TaNbN2 (P3m1): search over pressure for a target lattice parameter a

Task: find the pressure at which the lattice parameter a of TaNbN2 (P3m1) reached 3.1637 Å, within 0.0030 Å. Calculations were run with PET-OMat-S in UPET 0.3.1. Only the settings 0, 2.5, 5 and 10 GPa were available for runs.

A first calculation at 0 GPa gave 3.1980 Å.

The value so far was too high. Since pressure usually shortens the lattice parameters, the next run used 2.5 GPa, on the side this pointed to, and gave 3.1804 Å.

From a straight line through the last two points, the target lay at about 4.9 GPa. At 5 GPa, the nearest available setting, the result was 3.1616 Å.

This result was close enough to the target of 3.1637 Å, within the tolerance, and the search was finished.